The question is which of 11 crystals of space group C2/c has a volume per atom of 14.9 Å³, within 0.8 Å³. The volume per atom is calculated with PBEsol in VASP, one candidate at a time. Already known for every crystal is the mean atomic mass, given in the table below.

| candidate | mean atomic mass (u) |
|---|---|
| Tl | 204.4 |
| BaC2 | 53.8 |
| Al | 27.0 |
| F | 19.0 |
| Ba4ZrHf3O12 | 68.4 |
| H2CBr2 | 34.8 |
| B | 10.8 |
| La | 138.9 |
| In | 114.8 |
| Ga | 69.7 |
| Rb | 85.5 |

Earlier results for crystals of space group C2/c show that those with a higher mean atomic mass mostly have a larger volume per atom, which helps guide the choice.

1. For H2CBr2, the first candidate, the calculation gives 18.7 Å³.
2. To bring the value down, F is next, as its mean atomic mass is lower (19.0 u). The result is 14.9 Å³.

It falls within the tolerance, so the crystal has been found.